# Locating a crystal with a given band gap among crystals that contain phosphorus

The task is to find, among 8 crystals that contain phosphorus, a crystal whose band gap is 0.558 eV to within 0.050 eV. Candidates are computed one by one with r2SCAN in GPAW 26.7.0. Note for reference: the atomic positions and cells were relaxed with PBEsol before these calculations were run. For each candidate the mean atomic mass is known in advance, as shown in the following table.

\begin{tabular}{lrr}
\hline
candidate & structure & mean atomic mass (u) \\
\hline
AlB3P2N2 & P3m1 & 19 \\
In2AsP & F-43m & 84 \\
Al4GaP5 & Imm2 & 33 \\
Li4Zn4AsP3 & P-43m & 38 \\
Ga4SbAsP2 & I-4 & 67 \\
GaIn2As2P & P-4m2 & 80 \\
Al2GaInP4 & Cm & 45 \\
Ga5InAs3P3 & Pm & 65 \\
\hline
\end{tabular}

Earlier results for crystals that contain phosphorus show that those with a higher mean atomic mass mostly have a smaller band gap. This guides the choice of the next candidate.

We start with Al4GaP5, whose band gap comes out as 1.920 eV. The value exceeds the target, so we turn to a crystal with a higher mean atomic mass. For In2AsP, at 84 u, the result is 0.545 eV. This is the crystal we were looking for, and the search ends here.